### Selecting among crystals that contain magnesium by volume per atom

This search covered 15 crystals that contain magnesium and sought a volume per atom of 34.4 Å³, within 0.8 Å³. Each candidate was calculated individually with r2SCAN using the unnamed code. For all candidates, the mean atomic mass was available beforehand and is listed below.

```
candidate,mean atomic mass (u)
Mg3As2 (P-3m1),44.6
LaMg2TaO6 (C2/m),46.4
SrMgTi2O6 (Fm-3m),30.4
MgScCu2 (Heusler),49.1
MgGeN2 (I-42d),31.2
BaMgF4 (Cmc2_1),39.6
Mg2AlAuTe4 (I-42m),97.9
MgF2 (rutile),20.8
MgZnO2 (P4/mmm),30.4
Mg2GeSnAsP3 (P1),51.0
MgZr2PbS6 (Pmm2),60.6
MgHgTe2 (R3m),120.0
MgSiAs2 (I-42d),50.6
MgGe2TeO6 (Fm-3m),39.3
MgCd3O4 (Cm),53.2
```

For crystals that contain magnesium, earlier results indicated that the volume per atom was mostly larger when the mean atomic mass was higher. The choice of candidates followed this trend. For Mg3As2, calculated first, the volume per atom came out as 21.2 Å³. As the result was too low, Mg2AlAuTe4 followed, with a higher mean atomic mass of 97.9 u. It gave 31.8 Å³. A straight line through the last two results placed the target at a mean atomic mass of about 111.0 u. Of the remaining candidates, MgHgTe2 came closest, with 120.0 u, and gave 34.6 Å³. This crystal was therefore identified as the one sought, and the search ended after three runs.